Calculations with PBE in Quantum ESPRESSO 7.5 are used to find the biaxial strain in the (10-10) plane at which the minimum direct gap of Li2WGeO6 (R-3) comes to 2.754 eV, to within 0.020 eV. Calculations are available only at 0, +1.2, +2.4 and +3.6 %.

At 0 %, the starting point, the calculation gives 3.090 eV. A value that is too high at the very edge of the range leaves only one direction open. Accordingly, +1.2 % is tried next, with a result of 2.985 eV. A straight line through the last two runs reaches the target at about +3.8 %. The nearest available setting lies at +3.6 %, where the result is 2.746 eV. The result meets the target of 2.754 eV within the tolerance, so the search stops after three runs.